## Determination of the biaxial strain in the (0001) plane that gives InN (wurtzite) a prescribed density

Calculations with PBEsol in Quantum ESPRESSO are used to find the biaxial strain in the (0001) plane at which the density of InN (wurtzite) comes to 6.82 g/cm³, allowing a deviation of 0.02 g/cm³. It should be understood that results can be obtained solely at -1.2, 0, +1.2 and +2.4 %.

The search begins at 0 %, where the value obtained is 6.95 g/cm³.

The value obtained so far is too high. Since stretching a crystal usually lowers its density, the next run is made at +2.4 %, which gives 6.76 g/cm³.

On a linear estimate from the preceding two runs, the target should be met near +1.6 %. The next run is at +1.2 %, the nearest setting available, and gives 6.85 g/cm³.

Between the adjacent settings +1.2 % and +2.4 % the result passes the target of 6.82 g/cm³, yet neither falls within the tolerance. Interpolating linearly gives about +1.6 % as the point where the target would be reached. Of the two, +1.2 % comes closest, at 6.85 g/cm³.